Which of 11 films with (100) faces has a minimum direct gap of 2.54 eV, within 0.08 eV? To find out, the minimum direct gap is calculated with PBE in the unnamed code for one candidate at a time. We begin from the mean nearest-neighbour distance of the candidates, taken from earlier calculations and given in the table that follows.

| candidate | crystal structure | film | mean nearest-neighbour distance (Å) |
|---|---|---|---|
| ZnCd2Se2S(100) | I-4m2 | 6.3 Å | 2.50 |
| CdSn2O3(100) | C2/m | 13.7 Å | 2.16 |
| TiSiO4(100) | Cmmm | 6.3 Å | 1.76 |
| LaAgSO(100) | P4/nmm | 8.2 Å | 2.39 |
| HfGeO4(100) | Cmmm | 9.9 Å | 1.92 |
| CuAsS(100) | Pnma | 11.4 Å | 2.27 |
| TiWO5(100) | Pmn2_1 | 7.6 Å | 1.78 |
| BiSb2I2Br(100) | P2_1 | 8.7 Å | 2.84 |
| Mg2SnO4(100) | Pbam | 7.8 Å | 2.00 |
| Ga2InAs3(100) | Imm2 | 4.1 Å | 2.47 |
| SnSiO4(100) | I-4 | 10.5 Å | 1.70 |

The search is guided by a trend seen in earlier results for films with (100) faces, namely that those with a larger mean nearest-neighbour distance mostly have a smaller minimum direct gap.

Starting with CdSn2O3(100), we obtain a minimum direct gap of 1.28 eV. This is too low, so the next candidate should have a smaller mean nearest-neighbour distance. We take SnSiO4(100), with a mean nearest-neighbour distance of 1.70 Å, and obtain 2.50 eV. This is close enough to the target of 2.54 eV, so this is the crystal we set out to find.